### Using the biaxial strain in the (110) plane to bring the mean nearest-neighbour distance of AlSb (zinc blende) to a chosen value

We used CP2K with PBE+D3 to work out which biaxial strain in the (110) plane gave AlSb (zinc blende) a mean nearest-neighbour distance of 2.698 Å, allowing 0.004 Å either way. Only the settings -3, -1.5, 0, +1.5 and +3 % are admissible for the calculations.

The first run, at 0 %, gave 2.684 Å. Since stretching a crystal usually moves its atoms apart, and our value was too low, we went to +3 % next. It came out at 2.705 Å. Going by a straight line through the two latest results, the target sat at roughly +2.0 %. The closest setting on offer was +1.5 %, which came out at 2.695 Å. That was within the tolerance, so we stopped there.